## Finding a crystal with a target band gap among crystals that contain germanium

We have 13 crystals that contain germanium and want one with a band gap of 0.6 eV, give or take 0.1 eV. Each candidate gets its own PBE calculation in CP2K. Before these calculations, PBEsol relaxes the crystal structures.

The following table gives the known mean atomic mass of each candidate.

| candidate | mean atomic mass (u) |
|---|---|
| HfTiGe2 (Pmma) | 92.90 |
| Zr2NbGe2C (I-4m2) | 72.10 |
| Si6Ge7Sn (C2) | 56.83 |
| GeSnO4 (I4_1md) | 42.56 |
| Ir4SiGe (R-3m) | 144.93 |
| VGe3 (Pm-3n) | 67.21 |
| Mg2SiGeO6 (R3) | 24.53 |
| ZrHfGe2O8 (P422) | 45.25 |
| ZnGeN2 (P2_1/c) | 41.51 |
| ZrGeO4 (C2/m) | 37.98 |
| Pd4Si3Ge (R3) | 72.82 |
| Si2GeN4 (Imma) | 26.40 |
| SiGe2PbO8 (P3m1) | 42.38 |

Earlier results for crystals that contain germanium show that those with a higher mean atomic mass mostly have a smaller band gap. This trend guides the choice of candidates. The first candidate is Zr2NbGe2C, and its band gap comes out at 0.0 eV. That is too low, so we pick a crystal with a lower mean atomic mass: Si6Ge7Sn, with 56.83 u. It gives 0.5 eV. This crystal fits the target, and the search finishes after two runs.